The aim is to find the biaxial strain in the (001) plane at which CaMgHfGe2 (Cmmm) has a mean nearest-neighbour distance of 2.716 Å, within 0.003 Å. The mean nearest-neighbour distance is calculated with MACE-MPA-0 in MACE. The available settings are limited to -2, -1, 0, +1 and +2 %.

At 0 %, the first run yields 2.745 Å.

So far the value is too high. The next setting, -2 %, is chosen on the side indicated by the fact that stretching a crystal usually moves its atoms apart, and it gives 2.718 Å.

The target value 2.716 Å is reached within the tolerance, which ends the search.